We look for the pressure at which the density of CdCuSn2O4 (P4mm) reaches 6.131 g/cm³, within 0.030 g/cm³, and answer this with optB88-vdW calculations in SIESTA. We restrict the search to 0, 1, 2 and 3 GPa, since the setup allows runs at these settings only.

The first run, at 0 GPa, gives 5.912 g/cm³.

The result so far is too low. Since pressure raises the density, the search moves to 1 GPa, which gives 6.114 g/cm³.

This is within the tolerance, so the search ends.